This search seeks the pressure at which the mean nearest-neighbour distance of Al5CoNi2Ru (Pmm2) equals 2.3668 Å within 0.0040 Å, computed with SevenNet-0 in SevenNet. The accessible settings are restricted to 0, 4, 8 and 16 GPa.

A first calculation at 16 GPa yields 2.3342 Å. The current value is too low, and pressure usually brings the atoms closer together. The search therefore moves to 4 GPa, with 2.3831 Å. From a straight line through the last two points, the target lies near 8.0 GPa. The run at 8 GPa, closest to it, yields 2.3653 Å. This satisfies the tolerance, and the search is complete after three runs.